My target is a density of 4.81 g/cm³ for Ga3AlAs4 (P-43m), with a tolerance of 0.01 g/cm³. I vary the biaxial strain in the (001) plane and calculate each setting with GFN1-xTB in tblite 0.8.0. For this question I am limited to the settings -1.2, 0, +1.2 and +2.4 %, and I cannot place runs between them.

My first calculation was at +1.2 %. The result is 4.69 g/cm³.

The value so far was too low. Since stretching a crystal usually lowers its density, I moved to 0 %, on the side this points to, and obtained 4.75 g/cm³.

Drawing a straight line through the last two results, I estimate the target at roughly −1.2 %. I ran the closest available setting, −1.2 %, and got 4.81 g/cm³.

This is within the tolerance, so I stopped the search after three runs.